Problem: which of the 11 crystals that contain tungsten has a density of states near the Fermi level of 0.292 states/eV per atom, to within 0.020 states/eV per atom? The density of states near the Fermi level is calculated with LDA in FLEUR, one candidate at a time. Before these calculations, the structures were relaxed with PBEsol. The mean atomic mass, already known for each candidate, is listed below.

| candidate | structure | mean atomic mass (u) |
|---|---|---|
| WB2 | R-3m | 68.5 |
| LuWO4 | Cmmm | 70.5 |
| Nb6W | Fmmm | 105.9 |
| RuWN2 | P3m1 | 78.2 |
| WMoSi3Ge | Cm | 72.8 |
| WMoSi3Ge | Amm2 | 72.8 |
| VW4C5 | P-6m2 | 84.6 |
| W4Mo | R-3m | 166.3 |
| WO2 | rutile | 71.9 |
| WMoB2 | I-4m2 | 75.4 |
| W3Mo | Cmmm | 161.9 |

In earlier results for crystals that contain tungsten, the mean atomic mass and density of states near the Fermi level mostly rise together, a higher mean atomic mass going with a higher density of states near the Fermi level. This shapes the choice.

First, W4Mo: 0.512 states/eV per atom.

The value is too high. Moving to a lower mean atomic mass, W3Mo (161.9 u) gives 0.512 states/eV per atom.

Too high, so Nb6W is tried next, with its lower mean atomic mass of 105.9 u. Result: 1.184 states/eV per atom.

Nb6W does not follow the rule of thumb: its result lies further from the target. Other factors besides the mean atomic mass matter, and we continue. Since the value exceeds the target, we choose a lower mean atomic mass: WB2 (68.5 u), which gives 0.296 states/eV per atom.

This is the crystal we were looking for, so the search ends here.